**Searching crystals that contain bismuth for a chosen mean nearest-neighbour distance**

The search covers 12 crystals that contain bismuth, looking for one with a mean nearest-neighbour distance of 2.707 Å, within 0.050 Å. Each candidate is calculated separately with PET-OMat-S in UPET. The mean atomic masses of all candidates are known from the start:

| candidate | structure | mean atomic mass (u) |
|---|---|---|
| Li3BiO4 | I-42m | 36.72 |
| VFeBi | half-Heusler | 105.26 |
| BiSbSe3 | Pnma | 113.53 |
| TiAlBi2O6 | R3 | 58.88 |
| Al4BiSb3 | Cm | 85.27 |
| Bi2O3 | R-3c | 93.19 |
| Ga2BiN3 | P3m1 | 65.07 |
| SmBiTe | P4/nmm | 162.31 |
| PdBi | NiAs type | 157.70 |
| AlInBi2 | R-3m | 139.94 |
| NaBi | P4/mmm | 115.98 |
| ZnGaHgBi2 | P2/m | 150.73 |

Within crystals that contain bismuth, earlier results link a higher mean atomic mass to a larger mean nearest-neighbour distance in most cases. That link steers the choice. We begin with TiAlBi2O6. Its mean nearest-neighbour distance comes out as 2.017 Å. The result lies below the target. We move to a crystal with a higher mean atomic mass, NaBi (115.98 u), and get 3.453 Å. A linear estimate from the last two results points to a mean atomic mass near 86.32 u. The closest remaining candidate is Al4BiSb3, with 85.27 u, and its result is 2.709 Å. This crystal meets the target, and the search stops here.